The candidates are 12 crystals that contain tantalum. The goal is a formation energy of -0.8131 eV/atom, within 0.0500 eV/atom. We calculate the formation energy of one candidate after another, with HSE06 in the unnamed code.

Earlier calculations give the mean nearest-neighbour distance of each candidate. The table lists them.

| candidate | structure | mean nearest-neighbour distance (Å) |
|---|---|---|
| ZrTaCN | R3m | 2.23 |
| Ta2NbRuN4 | Pmm2 | 2.09 |
| TaNb6 | I4/mmm | 2.85 |
| TaAlMoC | P6_3mc | 2.28 |
| Ti2TaPd3Ge3 | Amm2 | 2.54 |
| TaRuGe | P-6m2 | 2.59 |
| TaAg4 | I4/m | 2.84 |
| TaNbAl10Pt4 | Cmmm | 2.60 |
| Ta2WMoN4 | Amm2 | 2.18 |
| NaTaO3 | R3c | 2.03 |
| HfTaCN | R3m | 2.22 |
| Ta2Nb2CN | P3m1 | 2.17 |

We choose by mean nearest-neighbour distance. For crystals that contain tantalum, a larger mean nearest-neighbour distance has mostly gone with a higher formation energy.

Start with Ti2TaPd3Ge3. The result is -0.6997 eV/atom.

Above the target. The next candidate, TaAlMoC, has a smaller mean nearest-neighbour distance of 2.28 Å. It gives -0.4187 eV/atom.

This is further from the target, not closer. So the mean nearest-neighbour distance is not the only factor. We go on with the search after TaAlMoC. We are above the target. Next is Ta2Nb2CN, with a smaller mean nearest-neighbour distance of 2.17 Å. Its result is -0.8384 eV/atom.

This crystal matches the target. The search ends.